**What pressure gives KNb2BiO6 (P4/mmm) the density we are after**

Our target is a density of 6.802 g/cm³ for KNb2BiO6 (P4/mmm), within 0.020 g/cm³, and the setting to vary is the pressure. Each run is a PBE calculation in GPAW. The choice is limited, as the calculations can be carried out only at 0, 2.5, 5 and 10 GPa.

The opening run is made at 2.5 GPa and returns 6.713 g/cm³. Because pressure raises the density, a value that is too low points towards 5 GPa. Running that setting yields 6.801 g/cm³. That lies within the tolerance, and no further runs are needed.